Using LAMMPS with Tersoff, runs at several settings were made to find the shear strain between [110] and [001] at which the mean nearest-neighbour distance of GaAs (zinc blende) is 2.4384 Å, within 0.0007 Å. Only the settings 0, +0.75, +1.5 and +2.25 % were available for the runs.

A first run was made at 0 % and gave 2.4477 Å. Run one used an end setting and came out too high. That leaves settings on one side only. Next is +1.5 %, which gives 2.4400 Å. Because the last step was in the right direction but too small, +2.25 % was tried next, further along, and it gives 2.4363 Å. Neither +1.5 % nor +2.25 % meets the tolerance, although the target of 2.4384 Å lies between their results and the two settings are neighbours. The closest result is 2.4400 Å, from +1.5 %. Drawing a straight line between both results gives about +1.82 % for the target.